## Screening crystals of space group Cm that contain tellurium for a target volume per atom

Among 13 crystals of space group Cm that contain tellurium, one with a volume per atom of 31.1 Å³, within 0.3 Å³, is sought. Each candidate gets its own r2SCAN calculation in VASP 6.6.1.

Candidates with their known mean atomic mass:

```
candidate       mean atomic mass (u)
Ge2SnTe3                       107.8
Mg2ZnCdTe4                      92.1
Zn5Te3Se2                       86.8
PtGeSb2TeSe4                   106.1
MgZnTe2                         86.2
Cu4GeSnTe6                     100.9
ZnCd2Hg3Te3Se3                 126.0
Sc2Ge2Te3S2                     75.8
Zn4TeSe2S                       72.4
Ge3Sn2Te3S2                     90.2
Ag2HgSiTe3Se                   113.3
Zn4Te2SeS                       78.5
Cd4TeS3                         84.2
```

Among crystals of space group Cm that contain tellurium, a higher mean atomic mass has mostly gone with a larger volume per atom in earlier results, so that guides which candidate to try.

A first calculation for Ge3Sn2Te3S2 gives 27.2 Å³.

To raise the result, the next crystal has a higher mean atomic mass: Ge2SnTe3, at 107.8 u. Its calculation gives 29.7 Å³.

Following a straight line through the last two results, a mean atomic mass of about 117.7 u should fit. Ag2HgSiTe3Se, with 113.3 u, is the nearest remaining and gives 30.1 Å³.

That is below the target, so the next candidate should have a higher mean atomic mass: ZnCd2Hg3Te3Se3, whose mean atomic mass is 126.0 u. It gives 31.2 Å³.

This is the crystal sought, and the search ends.